Among 11 crystals that contain mercury, we want the one that reaches a minimum direct gap of 1.95 eV, within 0.07 eV. We compute the minimum direct gap with PBE in VASP 6.6.1, one crystal after another. Before these calculations, we relax the crystal structures with a different method, PBEsol.

We already know the mean atomic mass of every candidate, so we list it here:

\begin{tabular}{lrr}
\hline
candidate & structure & mean atomic mass (u) \\
\hline
Li4Hg2SiGeO8 & Pm & 41.10 \\
Hg6Si2O7 & C2/m & 91.45 \\
In2HgSe4 & Aem2 & 106.59 \\
HgSO4 & Pmn2\_1 & 49.44 \\
Zn2CdHgTe4 & P3m1 & 119.27 \\
Nb2Hg2O7 & Fd-3m & 63.54 \\
HgZnTe2 & P-4m2 & 130.29 \\
HgPb2S3 & P3m1 & 118.53 \\
Zn2CdHgSe4 & P3m1 & 94.96 \\
Hg2P3Cl & C2/c & 88.26 \\
HgPb5S6 & P-6m2 & 119.08 \\
\hline
\end{tabular}

If we look at earlier results for crystals that contain mercury, a higher mean atomic mass mostly comes with a smaller minimum direct gap. We choose the next candidate with that in mind.

1. The first candidate is HgPb5S6, which gives 1.34 eV.
2. Since we're below the target, we try Zn2CdHgSe4, with its lower mean atomic mass of 94.96 u. It gives 0.21 eV.
3. With Zn2CdHgSe4, we move further from the target instead of closer. So mean atomic mass doesn't decide everything, and we go on. Since we're below the target, we try Li4Hg2SiGeO8, with its lower mean atomic mass of 41.10 u. It gives 1.98 eV.

Here we find it: this is the crystal we are after.